**Which of the crystals of space group Immm that contain oxygen has the mean nearest-neighbour distance we are after?**

Among 8 crystals of space group Immm that contain oxygen, we calculate the mean nearest-neighbour distance of one candidate at a time with TM in VASP, looking for one within 0.0040 Å of 1.9220 Å.

The table below gives the mean atomic mass, which is known for all candidates:

```
candidate  mean atomic mass (u)
SiSnPb2O8                 57.43
Hf2SiSnO8                 52.65
Hf3GeO8                   61.34
Hf3TiO8                   59.28
SiGe2SnO8                 35.00
Hf3SiO8                   57.63
Hf3SnO8                   65.18
IrW3O8                    72.64
```

For crystals of space group Immm that contain oxygen, earlier results show that mean atomic mass and mean nearest-neighbour distance tend to rise together: a higher mean atomic mass mostly means a larger mean nearest-neighbour distance. We use this to pick the next candidate. The search begins with IrW3O8, giving 1.9878 Å. The result is above the target, so we turn to a crystal with a lower mean atomic mass, namely Hf3GeO8 (61.34 u), which gives 1.9799 Å. The value lies above the target. A crystal with a lower mean atomic mass should help, so Hf2SiSnO8 (52.65 u) is next, giving 1.9081 Å. A straight line through the last two results puts the target at a mean atomic mass of about 54.33 u. Of the crystals left, SiSnPb2O8 comes closest, at 57.43 u, and it gives 1.9233 Å. So this is the crystal we set out to find, and it took four runs to get there.